This search looked among 12 crystals of space group P3m1 for one with a minimum direct gap of 1.22 eV, within 0.10 eV. Candidates were calculated one after another using PBE in FLEUR MaX-R8.1. Relaxed structures were taken from prior PBEsol calculations. The table below gives the known mean atomic mass of each candidate.

| candidate | mean atomic mass (u) |
|---|---|
| LaScO3 | 46.37 |
| GaAl3N4 | 25.84 |
| SrSnCO | 58.59 |
| MgPb2SeS2 | 96.97 |
| GaIn2P3 | 65.38 |
| CdPbTe2 | 143.70 |
| Al2InP3 | 43.62 |
| AlInP2 | 50.94 |
| GaBP2 | 35.62 |
| YGaP2 | 55.14 |
| Lu2AsN | 109.72 |
| Cd2PI | 95.67 |

Among crystals of space group P3m1, a higher mean atomic mass mostly went with a smaller minimum direct gap in earlier results, and the search made use of this. The first calculation, for Lu2AsN, gave a minimum direct gap of 1.00 eV. This was too low, so a crystal with a lower mean atomic mass came next: MgPb2SeS2, with a mean atomic mass of 96.97 u. It gave 0.67 eV. Against expectation from the mean atomic mass, the result for MgPb2SeS2 moved away from the target. The search continued with other candidates. Since the value was too low, GaIn2P3 was calculated next, as its mean atomic mass of 65.38 u was lower. The result was 0.61 eV. For GaIn2P3, the value moved the wrong way despite the rule of thumb, which showed that the mean atomic mass was not the only factor. The search was continued. Being too low, this pointed to a crystal with a lower mean atomic mass. The choice was LaScO3, with 46.37 u, and it gave 3.82 eV. The straight line through the two latest results met the target at a mean atomic mass of about 61.77 u, and SrSnCO, at 58.59 u, was the nearest candidate left. It gave 0.74 eV. A linear estimate from the last two results placed the target near a mean atomic mass of 56.69 u. The closest remaining candidate was YGaP2, at 55.14 u, which gave 1.17 eV. This crystal met the target of 1.22 eV and was therefore the one sought.